The aim was to find which of 13 crystals that contain selenium has a minimum direct gap of 1.00 eV to within 0.06 eV. Candidates were calculated one after another with CP2K 2026.2 at the PBEsol level. The crystal structures had been relaxed beforehand with r2SCAN+D3(BJ). The mean atomic mass of each candidate, which is already known, is listed in the following table.

```
candidate   structure  mean atomic mass (u)
SeCO              R3m                  35.7
W4Te3Se5           Cm                 126.1
Se2C             R-3c                  56.7
PH2SeC8F3         P-1                  17.7
H3Se2C4NO         P-1                  21.7
H3SeC4         P2_1/c                  16.3
Se2C             Pbcn                  56.7
Se2C           rutile                  56.7
Se2C             Pnma                  56.7
AlPSe4           I222                  62.3
W4Se5S3            Cm                 102.2
W4Se5O3            Cm                  98.2
Pt2Sn2SeS7         Cm                  77.6
```

The choice of the next candidate was based on earlier results for crystals that contain selenium, according to which a higher mean atomic mass is mostly accompanied by a smaller minimum direct gap.

1. The calculation for H3SeC4, chosen as the first candidate, yielded 2.42 eV.
2. As the value was too high, Pt2Sn2SeS7 was taken next because of its higher mean atomic mass of 77.6 u. A value of 1.34 eV was obtained.
3. A straight line through the last two results put the target at a mean atomic mass of about 96.9 u. Of the candidates left, W4Se5O3 came nearest, at 98.2 u, and gave 0.94 eV.

Agreement within the tolerance was thereby obtained, and the search among the crystals was ended after three runs.